## On the biaxial strain in the (001) plane needed for a given volume per atom in Al4As3P (Cm)

To find the biaxial strain in the (001) plane that brings the volume per atom of Al4As3P (Cm) to 21.72 Å³ within 0.02 Å³, runs with MACE-MPA-0+D3(BJ) in MACE are made at several settings. Runs could be performed at -2.25, -1.5, -0.75 and 0 % and at no other settings.

Starting at 0 %, the value obtained is 22.19 Å³. The value so far was too high. Since stretching a crystal usually gives it more volume, the next run moved to −0.75 %, which gave 22.04 Å³. A straight line through the last two runs reaches the target at about −2.35 %. The nearest available setting is −2.25 %, which gives 21.71 Å³. Since this is within the tolerance of the target value, the search was complete after three runs.